The thickness of a film with (110) faces at which ZnSe (zinc blende) reaches a given ionisation energy

Task: find the thickness of a film with (110) faces at which ZnSe (zinc blende) has an ionisation energy of 6.329 eV, within 0.006 eV. The runs use HSE06 in VASP 6.6.1. Before these calculations, the structures were relaxed with PBE. The choice of setting is limited to 4.1, 8.1, 12.2 and 16.2 Å.

First run: 12.2 Å. Result: 6.345 eV. This is above the target. With only one run, the direction is unclear. So we also run at 16.2 Å. The result is 6.330 eV. This meets the target 6.329 eV. No further runs are needed.